The aim is to identify which of 17 crystals of space group P3m1 has an elastic constant C33 of 316 GPa, within 8 GPa. The elastic constant C33 is calculated for one candidate at a time, using rigid-ion Morse in LAMMPS. The table below lists the previously calculated mean nearest-neighbour distance for each of the candidates.

| candidate | mean nearest-neighbour distance (Å) |
|---|---|
| MgCoO2 | 1.9832 |
| Mg3ZnO4 | 1.9768 |
| CaZn2O3 | 1.9954 |
| CaZn3O4 | 1.9800 |
| MnZnO2 | 1.9895 |
| Mg4SiGeO8 | 1.7793 |
| Zn4SiGeO8 | 1.7671 |
| Mg4Zn3NiO8 | 1.9715 |
| Mg3Co5O8 | 1.9825 |
| MgZn5O6 | 1.9650 |
| Zn5CoO6 | 1.9643 |
| Mg5CoO6 | 1.9850 |
| MgZn2O3 | 1.9655 |
| Zn5NiO6 | 1.9635 |
| Mg4GeSnO8 | 1.8704 |
| ZnCoO2 | 1.9692 |
| Mg4SiSnO8 | 1.8303 |

The selection of candidates is guided by earlier results for crystals of space group P3m1, in which a larger mean nearest-neighbour distance mostly goes with a lower elastic constant C33.

Mg3Co5O8 is taken as the first candidate. The calculated elastic constant C33 is 127 GPa. Since the result falls short of the target, the next candidate should have a smaller mean nearest-neighbour distance. Mg4SiGeO8, at 1.7793 Å, is selected and yields 312 GPa. This crystal is therefore the one sought, and the search ends after two runs.